**Which of the crystals of space group I4/m that contain nitrogen has the lattice parameter a we want**

Out of 14 crystals of space group I4/m that contain nitrogen, we want the one with a lattice parameter a of 7.1881 Å, give or take 0.0300 Å. Each candidate gets its own r2SCAN run in VASP 6.6.1. The table lists the mean atomic mass for each candidate. We have those numbers already.

\begin{tabular}{lr}
\hline
candidate & mean atomic mass (u) \\
\hline
YAl4N5 & 26.69 \\
HfV4N5 & 45.23 \\
ZrHf4N5 & 87.52 \\
Li6NCl3 & 16.20 \\
Sc4AlN5 & 27.68 \\
YIn4N5 & 61.82 \\
Nb4N5 & 49.07 \\
Zr4CrN5 & 48.69 \\
Sc4InN5 & 36.47 \\
Ti4CrN5 & 31.35 \\
ZrTi4N5 & 35.27 \\
YSc4N5 & 33.88 \\
Li6I3N & 43.63 \\
Hf4CrN5 & 83.60 \\
\hline
\end{tabular}

For crystals of space group I4/m that contain nitrogen, a higher mean atomic mass mostly goes with a larger lattice parameter a. That is what earlier results show. So it guides our choice.

First candidate: Sc4AlN5. Result: 6.9884 Å.

The value is too low, so we move to a higher mean atomic mass. We take Sc4InN5 (36.47 u) and get 7.1874 Å.

So this is the crystal we were looking for.